# Control of the density of LaRu2Ge2 (I4/mmm) through the biaxial strain in the (110) plane

The question here is at which biaxial strain in the (110) plane the density of LaRu2Ge2 (I4/mmm) reaches 8.437 g/cm³, within 0.020 g/cm³. I answered it with PBE calculations in CP2K. Only a fixed set of settings could be run, namely -2, -1, 0, +1 and +2 %.

The first run, at +2 %, gave 8.139 g/cm³. The last result was too low, and because stretching a crystal usually lowers its density, the following run used +1 %. It returned 8.254 g/cm³. The last two runs, joined by a straight line, point to about −0.6 %. I therefore calculated at −1 % and obtained 8.486 g/cm³. Because the target lies between the results for −1 % and +1 %, the next setting was 0 %, giving 8.370 g/cm³. The search ended without a match. The target of 8.437 g/cm³ falls between the results for the neighbouring settings −1 % and 0 %, but both lie outside the tolerance. I report −1 % as the closest, at 8.486 g/cm³, and linear interpolation places the target near −0.6 %.